Selecting among crystals that contain bismuth by maximum zone-centre phonon frequency without LO shift

Among 13 crystals that contain bismuth, we seek one with a maximum zone-centre phonon frequency without LO shift of 175 cm⁻¹, allowing a deviation of 20 cm⁻¹. Each candidate is calculated separately with MACE-MPA-0+D3(BJ), using MACE.

The following table lists the candidates together with their volume per atom, which earlier calculations had already provided.

\begin{tabular}{lr}
\hline
candidate & volume per atom (Å³) \\
\hline
GeSnBi4Se8 (Cm) & 27.3 \\
YAl2BiO6 (I-42m) & 10.6 \\
AgBiAsI (R3m) & 27.8 \\
Sr2NbBiO6 (I4/m) & 15.1 \\
Bi3Sb3Te5Se4 (Cm) & 30.6 \\
Ba2TaBiO6 (R-3) & 16.0 \\
YBiS2O (P4/nmm) & 21.1 \\
CuSiBiS (R3m) & 22.5 \\
Al2In2Bi3P (Pmm2) & 31.1 \\
Ga2BiN3 (Imm2) & 13.8 \\
BiSbTe3 (R3m) & 32.7 \\
Cu2Bi2SeSO2 (P4mm) & 16.4 \\
BiSb3S6 (Cm) & 24.2 \\
\hline
\end{tabular}

Earlier results for crystals that contain bismuth show that those with a larger volume per atom mostly have a lower maximum zone-centre phonon frequency without LO shift, and this guided the choice of candidates.

The first candidate is Al2In2Bi3P, which gives 375 cm⁻¹. The result is too high. A crystal with a larger volume per atom is chosen next, namely BiSbTe3, with 32.7 Å³, and the calculation gives 170 cm⁻¹. With this the search ended, since this crystal meets the target of 175 cm⁻¹, after two runs in total.